The question was at which biaxial strain in the (001) plane the in-plane stress of PbTiO3 (P4mm) reached 2.25 GPa, within 0.20 GPa. I answered it with calculations using PET-MAD-S 1.6 in UPET. Runs were possible at -1.6, -0.8, +0.8 and +1.6 % and at no other settings.

The starting point was -1.6 %, and the run there gave -1.71 GPa. Since more stretching needs more tensile stress and the current value was too low, the next run went to +0.8 %. That run gave 1.14 GPa. The last two runs, joined by a straight line, pointed to about +1.73 %. The closest setting I could use was +1.6 %, and it gave 2.19 GPa. Since that was close enough to 2.25 GPa, no further runs were needed.